The task was to find, among 15 sheets that contain bismuth, one whose ionisation energy was 6.6 eV within 0.1 eV. Candidates were calculated one at a time with r2SCAN+rVV10 in VASP 6.6.1. All structures had first been relaxed with PBE+D3(BJ).

Each candidate's band gap, taken from earlier calculations, is given in the table.

\begin{tabular}{lrr}
\hline
candidate & form & band gap (eV) \\
\hline
Bi2TeSe2 & 2 layers & 0.973 \\
Bi5SbTe8Se & 2 layers & 0.611 \\
Bi3SbTe6 & single layer & 1.193 \\
Bi2SbAsTe5Se & single layer & 0.717 \\
MnBi2Te4 & parallel, Te over a deeper Te & 0.740 \\
BiSbSe2I2 & 2 layers & 1.626 \\
MnBi2Te2Se2 & 2 layers & 1.122 \\
BiI3 & 4 layers & 2.703 \\
Bi2Te2S & single layer & 1.246 \\
BiIO & 3 layers & 1.873 \\
MnBiSbTe4 & single layer & 0.772 \\
BiSb3Te2Se4 & 2 layers & 0.681 \\
Bi2Te3 & 2 layers & 0.757 \\
Bi2Sb2Te5Se & single layer & 0.950 \\
BiSbBr6 & 3 layers & 2.699 \\
\hline
\end{tabular}

The choice was guided by earlier results for sheets that contain bismuth: a larger band gap mostly went with a higher ionisation energy.

1. For the first candidate, MnBi2Te4, the ionisation energy came out as 4.7 eV.
2. The value fell short of the target, so we moved to a larger band gap and took BiSbBr6 (2.699 eV), which gave 6.9 eV.
3. The value exceeded the target, so we moved to a smaller band gap and took BiIO (1.873 eV), which gave 6.6 eV.

This was the crystal being looked for, and the search ended there.